Using HSEsol in VASP, candidates from 11 crystals of three elements are calculated one after the other until one has a minimum direct gap within 0.2 eV of 3.6 eV. Relaxation of the structures was done separately, with PBEsol, ahead of these runs.

The mean atomic mass of each candidate is already known and is listed below.

\begin{tabular}{lr}
\hline
candidate & mean atomic mass (u) \\
\hline
Cs2SnI6 (Fm-3m) & 127.33 \\
YbMg2Sb2 (P-3m1) & 93.04 \\
Si5GeSn2 (Cmm2) & 56.31 \\
SiGe2Sn (P-4m2) & 73.01 \\
Sr2TiO4 (I4/mmm) & 41.01 \\
Si5GeN8 (F-43m) & 23.22 \\
HfTiO4 (P2\_12\_12) & 48.39 \\
HfTi3O8 (Cm) & 37.51 \\
ZnSnSb2 (I-42d) & 106.90 \\
GaAlN2 (P4/mmm) & 31.18 \\
SrHfO3 (cubic perovskite) & 62.82 \\
\hline
\end{tabular}

Previous data on crystals of three elements link a higher mean atomic mass to a smaller minimum direct gap in most cases, and that steers which candidate comes next.

Starting with Si5GeSn2, the result is 0.7 eV. Too low. Next is GaAlN2, which has a lower mean atomic mass (31.18 u), giving 3.6 eV. Close enough to 3.6 eV. This crystal is the one, found after two runs.